## Finding the pressure that gives K6ZnSe4 (P6_3mc) the wanted density

Task: find the pressure at which the density of K6ZnSe4 (P6_3mc) reaches 3.009 g/cm³, within 0.009 g/cm³. We answer this with r2SCAN calculations in VASP 6.6.1. Only the settings 0, 0.5, 1 and 1.5 GPa can be used for the runs.

First we calculate at 0 GPa. This gives 2.878 g/cm³. The current value is too low. Because pressure raises the density, the next setting is 0.5 GPa. This run gives 2.942 g/cm³. A linear estimate from the last two runs gives about 1.02 GPa. The nearest setting available is 1 GPa. There we get 3.003 g/cm³. This is close enough to 3.009 g/cm³. We stop after three runs.